Exercise: choosing from crystals of space group Pm by shear modulus

We searched among 11 crystals of space group Pm for one with a shear modulus of 17.56 GPa, within 2.00 GPa, calculating the shear modulus of one candidate at a time with PET-OMat-S in UPET 0.3.1. Each candidate's volume per atom had been calculated earlier. The values were as follows.

```json
[
  {"candidate": "GaIn5P6", "volume per atom (Å³)": 25.5},
  {"candidate": "Ti3MoSi3Ge", "volume per atom (Å³)": 15.1},
  {"candidate": "Cu3AgAs4S4", "volume per atom (Å³)": 20.7},
  {"candidate": "Nb2AlCoS2", "volume per atom (Å³)": 15.5},
  {"candidate": "Zr2TiPtSi4", "volume per atom (Å³)": 16.3},
  {"candidate": "HfNi2PtSi4", "volume per atom (Å³)": 14.7},
  {"candidate": "AlGa2BP2N2", "volume per atom (Å³)": 13.8},
  {"candidate": "Hf2Ti5IrSi8", "volume per atom (Å³)": 15.3},
  {"candidate": "Ni3PdRu4Si4", "volume per atom (Å³)": 12.6},
  {"candidate": "Zn5HgTe6", "volume per atom (Å³)": 30.7},
  {"candidate": "YMgGaSnN4", "volume per atom (Å³)": 14.6}
]
```

For crystals of space group Pm, earlier results indicated that a larger volume per atom mostly went with a lower shear modulus. We used this to choose among the candidates.

1. A first run was made for GaIn5P6, giving 32.59 GPa.
2. Since the last result was too high, a candidate with a larger volume per atom was taken. For Zn5HgTe6 (30.7 Å³), 18.68 GPa was obtained.

The result was within the tolerance of the target, which identified this crystal as the one sought.